### Crystals that contain titanium: a search on maximum zone-centre phonon frequency without LO shift

Target: a maximum zone-centre phonon frequency without LO shift of 525.4 cm⁻¹, within 10.0 cm⁻¹. The candidates are 13 crystals that contain titanium. We run PET-MAD-S 1.6 calculations in UPET 0.3.1, one crystal after another. The bulk modulus of every candidate is already known from earlier calculations. Here they are.

| candidate | structure | bulk modulus (GPa) |
|---|---|---|
| ZrTiGe2 | Amm2 | 109 |
| HfTi3P3C | R3m | 162 |
| TiWSi2 | Pmm2 | 178 |
| Ti2Ta3C5 | I4/mmm | 248 |
| Hf4TiC5 | C2/m | 221 |
| TiMoSiC | R3m | 180 |
| TiNbSi2 | R-3m | 133 |
| Ti3NbN4 | P4/mmm | 264 |
| ZrTiN2 | P4/mmm | 241 |
| HfTiN2 | R3m | 187 |
| Ti2NbMoC4 | P2/m | 250 |
| TiAg4S4 | I-42m | 45 |
| TiWN | P3m1 | 270 |

Earlier results for crystals that contain titanium show a trend. Those with a higher bulk modulus mostly have a higher maximum zone-centre phonon frequency without LO shift. We use this to guide the choice.

1. For TiAg4S4, the first candidate, we get 407.1 cm⁻¹.
2. The result is below the target. The next candidate should have a higher bulk modulus. We take ZrTiGe2, whose bulk modulus is 109 GPa, and get 266.2 cm⁻¹.
3. ZrTiGe2 went the wrong way. The bulk modulus alone does not decide the outcome. Since the value is too low, we look for a higher bulk modulus. Ti2NbMoC4 has 250 GPa. It gives 680.6 cm⁻¹.
4. A linear estimate from the last two points suggests a bulk modulus near 197 GPa. The closest remaining crystal is HfTiN2, at 187 GPa. The result is 530.7 cm⁻¹.

This is the crystal the search was after. It took four runs to find it.